Which of the crystals of space group P4/mmm reaches a wanted elastic constant C33

Which of 9 crystals of space group P4/mmm has an elastic constant C33 of 127.38 GPa, within 9.00 GPa? I calculate the elastic constant C33 with MACE-MPA-0 in MACE, one candidate at a time. Earlier calculations provide the mean nearest-neighbour distance for each candidate, as follows.

| candidate | mean nearest-neighbour distance (Å) |
|---|---|
| Ti2AlCo | 2.6777 |
| Ba2CaHf3O9 | 2.2438 |
| Zr2Ta2PC2N | 2.2540 |
| SrAl2SnO6 | 2.0335 |
| KNaH2 | 2.6484 |
| CaNb2PbO6 | 2.1873 |
| NaLaNb2O6 | 2.1780 |
| FeNi5PdRe | 2.5570 |
| AlRuBi2O6 | 2.0726 |

My choice was guided by earlier results for crystals of space group P4/mmm. In these, a larger mean nearest-neighbour distance mostly comes with a lower elastic constant C33.

I start with CaNb2PbO6, whose elastic constant C33 comes out at 293.43 GPa. Since the value is above the target, I choose KNaH2, whose mean nearest-neighbour distance is larger at 2.6484 Å. Its result is 39.88 GPa. A straight line through the last two results puts the target at a mean nearest-neighbour distance of about 2.4893 Å. Of the remaining candidates, FeNi5PdRe comes nearest (2.5570 Å), and it gives 288.31 GPa. The search ends here with no match. Judging by what I have computed and by the rule I followed, the mean nearest-neighbour distance should lie between 2.5570 Å and 2.6484 Å. Among the candidates I have not yet tried, none lies there. Of all the crystals I did compute, KNaH2 came closest, with 39.88 GPa.